The task was to find the thickness of a hydrogen-capped film with (10-10) faces that brought the band gap of C (P6_3/mmc) to 1.929 eV, within 0.030 eV. Each run was a revPBE calculation done in GPAW. The structures used here came from an earlier relaxation with PBE. We could only run calculations at 4.4, 8.7, 13.1 and 17.4 Å, so we limited the search to these settings.

The first run, at 17.4 Å, gave 1.843 eV.

We had started at one end of the range, and the result there was already too low. Because no setting lay further out on that side, the search could only continue in the other direction. The next run used 8.7 Å and returned 2.125 eV.

The runs at 8.7 Å and 17.4 Å bracketed the target. We picked 13.1 Å between them and got 1.928 eV.

Since this was close enough to the target of 1.929 eV, no further runs were needed.